# Locating the pressure that yields a desired minimum direct gap for Ag3SbS3 (R3c)

We determine the pressure at which Ag3SbS3 (R3c) attains a minimum direct gap of 1.214 eV to within 0.010 eV, using PBEsol in CP2K. These calculations start from structures relaxed with PBE. The accessible settings are restricted to 0, 0.5, 1, 1.5 and 2 GPa.

A first calculation at 0 GPa returns 1.412 eV. The first run used a setting at one end of the available range and gave a value above the target, so only settings on one side remain. The next run, at 0.5 GPa, gives 1.330 eV.

A straight line through the last two runs reaches the target at about 1.21 GPa. The nearest available setting, 1 GPa, gives 1.255 eV. A linear estimate from the last two points places the target near 1.27 GPa. We run the closest setting, 1.5 GPa, and obtain 1.185 eV. Neither 1 GPa nor 1.5 GPa, which are neighbours in the set of available settings, reaches the target of 1.214 eV within the tolerance, although their results lie on opposite sides of it. 1.5 GPa gives the closest value, 1.185 eV. A linear estimate places the target at roughly 1.29 GPa.